Which of 11 crystals that contain selenium has a density of 5.27 g/cm³, within 0.10 g/cm³? Candidates are calculated one at a time with MACE-MPA-0 using MACE.

Below is the mean atomic mass of each candidate, known before the search.

| candidate | mean atomic mass (u) |
|---|---|
| InSbSe4 (Cmmm) | 92.1 |
| MgSiSeC (R3m) | 35.8 |
| NaGaTeSe (P4mm) | 74.8 |
| CuRh2Se4 (spinel) | 83.6 |
| Ca4As2Se (P-6m2) | 55.6 |
| Ge3Te2Se (P-3m1) | 92.0 |
| Zn3CdSe2S2 (R3m) | 66.3 |
| RuTeSe (Pmn2_1) | 102.5 |
| Sn4SeS3 (Cmmm) | 81.2 |
| Li2ZnSiSe2S2 (C2) | 41.2 |
| ZrHf2SiSe8 (Cm) | 92.3 |

The choice of candidate relies on earlier results for crystals that contain selenium. In those results, the density is mostly higher where the mean atomic mass is higher. For Ca4As2Se, the first candidate, the density is 2.52 g/cm³. This lies below the target. Next is InSbSe4, whose mean atomic mass is higher, at 92.1 u. Its result is 5.33 g/cm³. The result is within the tolerance of the target. This crystal is the answer, found after two runs.